# Searching crystals of space group I4/mmm that contain molybdenum for a target maximum zone-centre phonon frequency without LO shift

Among 11 crystals of space group I4/mmm that contain molybdenum, the search looks for a maximum zone-centre phonon frequency without LO shift of 226.9 cm⁻¹, within 20.0 cm⁻¹. Each candidate receives its own calculation with PET-OMat-S in UPET. Earlier calculations give the volume per atom of each candidate, as the following table lists.

\begin{tabular}{lr}
\hline
candidate & volume per atom (Å³) \\
\hline
NiMo2 & 14.262 \\
Ta3Mo2 & 17.106 \\
TiMo2 & 15.843 \\
Hf2TiMoN4 & 10.842 \\
WMo8 & 15.832 \\
AlMo2 & 15.593 \\
Al3Mo & 15.193 \\
Ta2NbMo2C5 & 10.945 \\
Mo4N3 & 11.028 \\
Nb2MoN3 & 10.874 \\
TaW5Mo2 & 16.288 \\
\hline
\end{tabular}

The search relies on a trend from earlier results for crystals of space group I4/mmm that contain molybdenum: where the volume per atom is larger, the maximum zone-centre phonon frequency without LO shift is mostly lower. Starting with TiMo2, the search obtains 251.7 cm⁻¹. Too high. A candidate with a larger volume per atom follows, namely TaW5Mo2 at 16.288 Å³, and yields 250.0 cm⁻¹. The result exceeds the target. The search moves to a larger volume per atom and takes Ta3Mo2 (17.106 Å³), which gives 219.6 cm⁻¹. The search ends here, after three runs, with this crystal as the answer.